Which of 9 crystals of space group P6_3/mmc has a maximum zone-centre phonon frequency without LO shift of 330.97 cm⁻¹, within 20.00 cm⁻¹? The maximum zone-centre phonon frequency without LO shift is calculated with PET-OMat-S in UPET 0.3.1, one candidate at a time. The volume per atom of every candidate is known from previous calculations. Here they are.

| candidate | volume per atom (Å³) |
|---|---|
| NbC | 13.4 |
| TaMoN2 | 10.5 |
| Ti2AlSn | 18.7 |
| AlCuO2 | 10.2 |
| MnCoPb | 16.0 |
| CrMoC2 | 9.4 |
| Ir5B4 | 11.3 |
| CuAgN | 13.1 |
| LaZnSi | 22.6 |

For crystals of space group P6_3/mmc, the volume per atom and the maximum zone-centre phonon frequency without LO shift tend to move in opposite directions. Earlier results show that a larger volume per atom mostly means a lower maximum zone-centre phonon frequency without LO shift. The search follows that hint. Starting with NbC, we get 611.88 cm⁻¹. The result is too high. The next pick is LaZnSi, with a larger volume per atom of 22.6 Å³. It returns 316.02 cm⁻¹. The result falls within the tolerance. This is the crystal the search set out to find.